Using PBEsol in VASP, we calculate the mean nearest-neighbour distance of 12 crystals of space group R-3 one at a time until one reaches 2.4180 Å, within 0.0400 Å. The following table gives the mean atomic mass, already available for all candidates.

```
candidate,mean atomic mass (u)
SrHfO3,62.82
ScCu3Se3,67.50
Ba3Au2,161.19
MgNi4S6,41.04
SiPbB2O6,35.29
Mo6SbSe8,88.62
FeNiC2O6,23.46
HfCdB2O6,40.85
CuSnO3,46.05
ScAlGa2O6,30.74
PdPt3Se8,110.29
Na8HfO6,30.56
```

Within crystals of space group R-3, earlier results link a higher mean atomic mass to a larger mean nearest-neighbour distance in most cases, which offers a guide for the search.

The search starts with Ba3Au2, whose mean nearest-neighbour distance is found to be 3.2983 Å.

Being above the target, this result leads us to Mo6SbSe8, which has a lower mean atomic mass of 88.62 u. The calculation returns 2.5382 Å.

A straight line through the last two results puts the target at a mean atomic mass of about 77.14 u. Among the remaining candidates, ScCu3Se3 comes nearest, at 67.50 u, and it gives 2.4339 Å.

This crystal is therefore the one being looked for, and the search stops.